Finding a target density among crystals that contain gold

We calculate the density of 15 crystals that contain gold one after another, with PBEsol in the unnamed plane-wave code, until one lands within 0.3 g/cm³ of 20.0 g/cm³. The mean atomic mass of every candidate is already known:

| candidate | mean atomic mass (u) |
|---|---|
| Au2Sn (I4/mmm) | 170.88 |
| AuRh (P4/mmm) | 149.94 |
| Ti3Au (Pm-3n) | 85.14 |
| AuSn (rock salt) | 157.84 |
| AuSn (NiAs type) | 157.84 |
| ZnAu (P4/nmm) | 131.18 |
| AgAu (Pmma) | 152.42 |
| InAu2Sn (P-3m1) | 156.87 |
| BaAu5 (P6/mmm) | 187.03 |
| ZnAu (Pmma) | 131.18 |
| InAu (NiAs type) | 155.89 |
| AuP2 (P2_1/c) | 86.31 |
| AlInAu6 (P4/mmm) | 165.45 |
| LaAuO3 (R-3c) | 76.78 |
| Au3Pt (Cu3Au type) | 196.50 |

The choice follows a trend seen in earlier results for crystals that contain gold. Those with a higher mean atomic mass mostly have a higher density.

1. For Ti3Au, the first candidate, the calculation gives 8.8 g/cm³.
2. The result falls short of the target. We move to a higher mean atomic mass and pick Au3Pt (196.50 u), which gives 19.8 g/cm³.

This crystal meets the target of 20.0 g/cm³. The search ends after two runs.